This search targets a strain normal to the plane of 0.625 % (within 0.050 %) for SiC (wurtzite), varying the biaxial strain in the (11-20) plane. All runs use PBEsol in VASP 6.6.1. Runs can be performed at -1.6, -0.8, +0.8 and +1.6 %, but not at any intermediate setting.

Our first run is at -0.8 % and gives 0.280 %.

Because a crystal that is stretched in a plane usually gets thinner across it, a value that is too low points toward -1.6 %. That run gives 0.594 %.

The result falls within the tolerance, and no further runs are needed.